Formation energy as the selection criterion among crystals that contain strontium

The aim was to find which of 12 crystals that contain strontium had a formation energy of -1.395 eV/atom, within 0.100 eV/atom. The formation energy was calculated for one candidate at a time with r2SCAN+D3(BJ)-ATM in the unnamed code.

For reference, the candidates' volumes per atom from earlier calculations were as follows.

```
candidate              volume per atom (Å³)
SrCaTi2O6 (Cmmm)                       11.5
Sr2TiO4 (I4/mmm)                       13.5
SrSi2 (P6/mmm)                         22.3
SrCl2 (Pnnm)                           32.0
SrCa2As2 (P-3m1)                       30.1
SrTiO3 (R-3)                           13.1
BaSrZr2O6 (I-42m)                      14.3
Sr2HfGeO6 (Fm-3m)                      12.2
SrCaHf2O6 (Cmmm)                       13.3
Sr2ZnAsP (Cmc2_1)                      25.8
BaSrZrHfO6 (P4_2/mmc)                  14.3
SrCaO2 (P4/mmm)                        15.4
```

Earlier results for crystals that contain strontium showed that those with a larger volume per atom mostly had a higher formation energy. This trend guided the choice of candidates.

First, BaSrZrHfO6 was calculated. Its formation energy came out as -3.642 eV/atom. Too low. A larger volume per atom was sought, and SrCa2As2, at 30.1 Å³, gave -1.419 eV/atom. This crystal met the target, so the search stopped here.